The aim is to establish the strain along [1-100] under uniaxial stress for which the Fermi velocity of TiVCN (R3m) lies within 0.003 ×10⁵ m/s of 4.419 ×10⁵ m/s. To this end, runs at several settings were made with PBEsol in VASP. Calculations can be performed only at the following settings: -2, -1, 0, +1 and +2 %.

Starting at +2 %, one obtains 4.311 ×10⁵ m/s. The search began at a setting at the edge of the range, where the value proved too low. This leaves settings on a single side, of which +1 % comes next. Its result is 4.358 ×10⁵ m/s. A straight line through the last two runs reaches the target at about −0.3 %. The nearest available setting is 0 %, which gives 4.402 ×10⁵ m/s. Although the change moved toward the target, it fell short, so the search proceeds further, to −1 %. The result there is 4.421 ×10⁵ m/s. This value lies within the tolerance, so no further runs are needed. Exactly 4.419 ×10⁵ m/s would, on interpolation between the runs, correspond to a setting of about −0.89 %.